Goal: find among 13 crystals that contain arsenic a crystal whose mean nearest-neighbour distance is 2.535 Å, within 0.030 Å. Each candidate was calculated separately with PBEsol in VASP 6.6.1. We used the known mean atomic mass of the candidates, listed here.

<table>
<tr><th>candidate</th><th>structure</th><th>mean atomic mass (u)</th></tr>
<tr><td>AlGa4As2P3</td><td>R3m</td><td>54.86</td></tr>
<tr><td>Ba2ZrHfAs4</td><td>P4mm</td><td>105.51</td></tr>
<tr><td>CsZr2As2</td><td>I4/mmm</td><td>93.04</td></tr>
<tr><td>Al4As3N</td><td>P-43m</td><td>43.34</td></tr>
<tr><td>Sn6BiAs</td><td>R3m</td><td>124.52</td></tr>
<tr><td>AlGa4As3N2</td><td>R3m</td><td>55.87</td></tr>
<tr><td>Cd2AsP3</td><td>C2</td><td>65.44</td></tr>
<tr><td>NbAs</td><td>I4_1md</td><td>83.91</td></tr>
<tr><td>Al3As2P</td><td>Cc</td><td>43.63</td></tr>
<tr><td>Al4GaSb2As3</td><td>I-4m2</td><td>64.59</td></tr>
<tr><td>GaIn5As5P</td><td>P3m1</td><td>87.45</td></tr>
<tr><td>Nb6AsP5</td><td>Imm2</td><td>65.60</td></tr>
<tr><td>Na3AsSe2S2</td><td>P2_1</td><td>45.74</td></tr>
</table>

We used a trend from earlier results for crystals that contain arsenic: those with a higher mean atomic mass mostly have a larger mean nearest-neighbour distance.

We started with Cd2AsP3, which gave 2.351 Å.

Too low. The next candidate, NbAs, had a higher mean atomic mass of 83.91 u and came out at 2.603 Å.

Too high. The next candidate, Nb6AsP5, had a lower mean atomic mass of 65.60 u and came out at 2.517 Å.

So this was the crystal in question, found after three runs.